# Looking for the biaxial strain in the (0001) plane that gives Si7Ge (R3m) the wanted mean nearest-neighbour distance

Looking for the biaxial strain in the (0001) plane that puts the mean nearest-neighbour distance of Si7Ge (R3m) at 2.336 Å to within 0.002 Å, using LDA calculations in VASP 6.6.1. The available settings are limited to -2, -1, 0, +1 and +2 %, and the answer must be sought among these.

Starting point 0 %, result 2.346 Å.

With the value too high and knowing that stretching a crystal usually moves its atoms apart, we step over to -1 %. That run gives 2.337 Å. That is within the tolerance, so the search stops here after two runs.